### Protocol: the strain along [100] under uniaxial stress needed for a target minimum direct gap of ZrHfO4 (P2_1/m)

At which strain along [100] under uniaxial stress does the minimum direct gap of ZrHfO4 (P2_1/m) come to 4.325 eV, within 0.004 eV? I settle this with PBEsol calculations in VASP. I can run the calculations only at the following settings: -1, -0.5, 0, +0.5 and +1 %.

I start at 0 %. The result is 4.315 eV. The value is below the target, and one run does not show the direction. A second run at −1 % gives 4.202 eV. I reverse the direction and run at +0.5 %. It yields 4.325 eV. This is close enough to 4.325 eV, so no further run is needed.